Target for Si3Ge2Sn (P3m1): a volume per atom of 23.10 Å³, within 0.03 Å³. I vary the biaxial strain in the (0001) plane and calculate each setting with r2SCAN in GPAW 26.7.0. My calculations are restricted to -0.5, 0, +0.5 and +1 %, so the answer has to come from those runs.

Run 1, at 0 %, gives 23.28 Å³. The value so far is too high. Since stretching a crystal usually gives it more volume, I moved to -0.5 %, which gives 23.09 Å³. -0.5 % meets the target: 23.09 Å³, after two runs.